Calculations with vdW-DF-C09 in SIESTA are used to find out at which pressure the density of HfI2F2 (Cmmm) equals 5.359 g/cm³, to within 0.010 g/cm³. Runs are available only at the following settings: 0, 0.5, 1 and 1.5 GPa.

Starting at 0 GPa, the calculation returns 5.096 g/cm³. The current result is too low. Since pressure raises the density, the next setting is chosen on the side that corrects this, which is 1 GPa. It gives 5.285 g/cm³. A linear estimate from the last two results places the target near 1.39 GPa. The next run is therefore at 1.5 GPa, the closest setting available, and it gives 5.360 g/cm³. This value matches 5.359 g/cm³ within the tolerance, which ends the search.